Calculations with CP2K at the PBE level are used to find the thickness of a film with (100) faces at which TiPdSi2 (Pmn2_1) has a surface energy of 1.17 J/m² ± 0.01 J/m². Runs exist for 3.9, 5.9, 7.8 and 9.8 Å only. Other settings are not covered.

The search starts at 7.8 Å, which gives 1.13 J/m².

Too low. To find the direction, the next run is made at 3.9 Å, giving 1.25 J/m².

The results at 3.9 Å and 7.8 Å enclose the target. A run at 5.9 Å, between the two, gives 1.17 J/m².

With 1.17 J/m² at 5.9 Å, the target of 1.17 J/m² is met after three runs.